We search 10 crystals of 5 elements for a band gap of 2.099 eV within 0.090 eV, calculating each candidate separately with PBE in GPAW. All structures use geometries that PBEsol relaxed beforehand. Below, we list the mean atomic mass that is already known for each candidate.

| candidate | structure | mean atomic mass (u) |
|---|---|---|
| Y3CuTeSeS3 | P-6 | 70.3 |
| KCrSbAsS7 | P1 | 46.6 |
| Sc2AlGaCd2O8 | Pm | 38.5 |
| Zn4Be2TeSe3S2 | Cm | 59.0 |
| NaLi2AgH8N4 | C2 | 13.1 |
| Sc2Zn2AlGaO8 | Pm | 31.8 |
| Ga3In3SbAs2P3 | Cm | 76.5 |
| Hf4Si4P2ICl | I4mm | 87.5 |
| Ga2Sb2Te4SeS | Imm2 | 100.4 |
| TiNbAl3RhRu4 | Amm2 | 72.9 |

For crystals of 5 elements, earlier results link a higher mean atomic mass to a smaller band gap in most cases, and the choice of the next candidate follows this trend.

1. For Ga3In3SbAs2P3, the first candidate, the calculation yields 0.000 eV.
2. Too low, so we choose Sc2Zn2AlGaO8, whose mean atomic mass is lower at 31.8 u. Its result is 2.837 eV.
3. A straight line through the last two results puts the target at a mean atomic mass of about 43.4 u. Among the remaining candidates, KCrSbAsS7 comes nearest (46.6 u), and it gives 0.472 eV.
4. From a straight line through the last two points, the target lies at a mean atomic mass near 36.4 u. The nearest remaining crystal, Sc2AlGaCd2O8 at 38.5 u, returns 2.066 eV.

This is the crystal the search looks for, so the search stops.